Among 13 crystals of space group Pmm2, one with a minimum direct gap of 3.748 eV is sought, within 0.100 eV. The minimum direct gap comes from rSCAN runs in GPAW, one candidate after the other. The crystal structures were relaxed beforehand with PBEsol.

The mean atomic mass of each candidate is already known:

| candidate | mean atomic mass (u) |
|---|---|
| Ba2TiSnO6 | 53.72 |
| BaSrZrTiO6 | 46.00 |
| SrCaPI | 71.39 |
| Ca2TiSnO6 | 34.27 |
| AlInSbP | 73.63 |
| SrZrTiPbO6 | 52.99 |
| AlGaIn2As4 | 78.25 |
| AlInSbAs | 84.62 |
| AlInAsP | 61.92 |
| GaIn3SbP3 | 78.61 |
| Cd4TeSe2S | 95.91 |
| Al4BiSbP2 | 62.58 |
| AlGaIn2Sb4 | 101.67 |

For crystals of space group Pmm2, earlier results link a higher mean atomic mass to a smaller minimum direct gap in most cases, which helps pick the next candidate. First: AlInSbAs. Result: 0.585 eV. Too low. Next comes Ca2TiSnO6, with a lower mean atomic mass of 34.27 u. Result: 3.737 eV. A match. Search finished after two runs.